The task is to find the pressure for which the density of CuS (P4_2/mmc) equals 5.37 g/cm³, allowing 0.05 g/cm³. Runs are done with PET-MAD-S 1.6 in UPET. Calculations are limited to the settings 0, 5, 10 and 20 GPa.

Starting at 0 GPa gives 4.49 g/cm³. The result is too low, and pressure raises the density. Moved to 10 GPa accordingly, which gives 5.00 g/cm³.

The last two runs, joined by a straight line, meet the target at roughly 17.3 GPa. Using 20 GPa, the nearest available, gives 5.40 g/cm³. This is close enough to 5.37 g/cm³, so the search ends here, after three runs.